Volume per atom of Ga2AsP (Pmn2_1) as a function of biaxial strain in the (001) plane

The question is which biaxial strain in the (001) plane brings the volume per atom of Ga2AsP (Pmn2_1) to 21.33 Å³, with a tolerance of 0.05 Å³. It is answered with PBEsol calculations in the unnamed plane-wave code. The available settings are limited to -2, -1, 0, +1 and +2 %.

The search begins at +2 %, which gives 21.78 Å³. The last result is too high. Given that stretching a crystal usually gives it more volume, the search moves to +1 %. This setting yields 21.56 Å³. Fitting a straight line to the last two results puts the target near 0.0 %. The run is made at 0 %, the nearest available setting, giving 21.33 Å³. This meets the target within the tolerance. The search ends after three runs.